Finding a target elastic constant C44 among crystals that contain molybdenum

One candidate at a time, the elastic constant C44 of 12 crystals that contain molybdenum is calculated with PET-MAD-S 1.6 in UPET 0.3.1 until one comes to 126.04 GPa, within 6.00 GPa.

Previously calculated volume per atom for each candidate:

```json
[
  {"candidate": "TaMoN2", "structure": "P-3m1", "volume per atom (Å³)": 10.42},
  {"candidate": "Zr2NbMo2C5", "structure": "I4/mmm", "volume per atom (Å³)": 11.55},
  {"candidate": "Nb3Mo", "structure": "Fm-3m", "volume per atom (Å³)": 17.47},
  {"candidate": "Nb2Mo3N5", "structure": "P-6m2", "volume per atom (Å³)": 10.42},
  {"candidate": "TaMoC2", "structure": "P-6m2", "volume per atom (Å³)": 10.98},
  {"candidate": "Sr2WMoO8", "structure": "I-4", "volume per atom (Å³)": 14.62},
  {"candidate": "TaWMo3P5", "structure": "P3m1", "volume per atom (Å³)": 14.70},
  {"candidate": "Al3CuIrMo3", "structure": "P3m1", "volume per atom (Å³)": 15.61},
  {"candidate": "TaMoC2", "structure": "P-6", "volume per atom (Å³)": 11.50},
  {"candidate": "Re2MoO9", "structure": "P-3m1", "volume per atom (Å³)": 13.28},
  {"candidate": "MoN", "structure": "NiAs type", "volume per atom (Å³)": 10.03},
  {"candidate": "CaTiMoO6", "structure": "P312", "volume per atom (Å³)": 12.55}
]
```

Among crystals that contain molybdenum, a larger volume per atom mostly goes with a lower elastic constant C44, according to earlier results. The search uses this.

First calculated: CaTiMoO6, at 45.29 GPa.

The result falls short of the target. Next is a crystal with a smaller volume per atom, MoN (10.03 Å³), which gives 129.66 GPa.

This is the crystal that was looked for, after two runs.